# A crystal with a set band gap, sought among crystals of space group Pm

We look among 10 crystals of space group Pm for one with a band gap of 0.6 eV, within 0.1 eV. The candidates are calculated one after the other with HSE06@PBE, using GPAW. The crystal structures had been relaxed beforehand with another method, r2SCAN+D3(BJ). The candidates, with their known mean atomic mass, are listed in the following table.

```
candidate       mean atomic mass (u)
Ga3In5Se5S3                    79.64
Sn4Se7S                        88.31
Be4IBr6Cl                      56.49
GaIn3Se4                       91.26
Al5Ga3Te3Se3S2                 64.24
Mo4TeSe3S4                     73.05
Sb4Te3Se3                     110.68
Al8Te3Se3S2                    56.23
In8Te3Se3S2                   100.15
Ga8Te3Se3S2                    77.60
```

For crystals of space group Pm, previous results indicate that the band gap is mostly smaller where the mean atomic mass is higher. The search makes use of this when choosing the next crystal.

Starting with In8Te3Se3S2, we obtain a band gap of 0.9 eV.

That is too high, so the next candidate is a crystal with a higher mean atomic mass: Sb4Te3Se3, whose mean atomic mass is 110.68 u. It gives 0.6 eV.

This crystal meets the requirement, and the search is complete.